At which share of Sb replaced by Bi does the lattice parameter c of Cs5Sr2Sb3 (I4/mmm) come to 28.3636 Å, within 0.0600 Å? This is determined with PBE in ABINIT. No settings other than 0, 33.3, 66.7 and 100 % were considered in the runs.

Starting at 0 %, a value of 28.0472 Å is obtained. The first run was made at the extreme setting and gave a value that is too low, so only settings on one side remain. The next run, at 66.7 %, gives 28.4917 Å. From the last two runs, a straight line suggests about 47 %. The closest setting available is 33.3 %, which yields 28.1868 Å. The results for the neighbouring settings 33.3 % and 66.7 % bracket the target of 28.3636 Å, and no setting in between is available. Neither is within the tolerance. 66.7 % is closest, with 28.4917 Å. By linear interpolation the target corresponds to about 53 %.